Searching among films that contain phosphorus for a wanted ionisation energy

Among 16 films that contain phosphorus, I searched for the one whose ionisation energy is 5.84 eV, with a tolerance of 0.05 eV. I calculated the ionisation energy for each candidate in turn using PBE in CP2K 2026.2. For the geometry of each crystal I used structures relaxed earlier with PBEsol. For each candidate, the band gap is known from earlier calculations, as shown in the following table.

| candidate | crystal structure | film | band gap (eV) |
|---|---|---|---|
| ZnP2(001) | P4_32_12 | 13.8 Å | 1.49 |
| Ga5SbAs2P2(100) | I-4m2 | 8.0 Å | 0.61 |
| LiCrPBr(11-20) | P3m1 | 5.3 Å | 0.36 |
| Al4InAs3P2(11-20) | R3m | 6.0 Å | 0.35 |
| GaInP2(110) | I-42d | 4.0 Å | 1.85 |
| GaAlP2(110) | I-42d | 3.9 Å | 2.07 |
| In5As3P2(110) | – | 11 Å, P at the surface | 0.68 |
| Al2GaInP4(11-20) | R3m | 3.9 Å | 2.10 |
| Al2GaAsP2(010) | Imm2 | 11.7 Å | 1.04 |
| Al3Ga2P4N(010) | Cm | 7.4 Å | 1.50 |
| Al2GaAs2P(100) | Imm2 | 9.9 Å | 0.78 |
| ScInPN(11-20) | R3m | 5.6 Å | 0.99 |
| GaPO4(100) | I-4 | 7.4 Å | 3.23 |
| BaNaP(10-10) | P-62m | 20.4 Å | 0.58 |
| Al2InAsP2(100) | Imm2 | 8.0 Å | 1.34 |
| GaP(110) | zinc blende | 15.4 Å | 1.10 |

I chose the next candidate based on earlier results for films that contain phosphorus, where a larger band gap usually comes with a higher ionisation energy. My first calculation was for Al2InAsP2(100), with a result of 5.54 eV. To bring the result up, I went to Al3Ga2P4N(010), which has a larger band gap (1.50 eV). Its result was 5.65 eV. The value was too low. I therefore picked GaAlP2(110), with a larger band gap of 2.07 eV, and got 5.86 eV. This crystal is the one I was looking for, so the search ended there.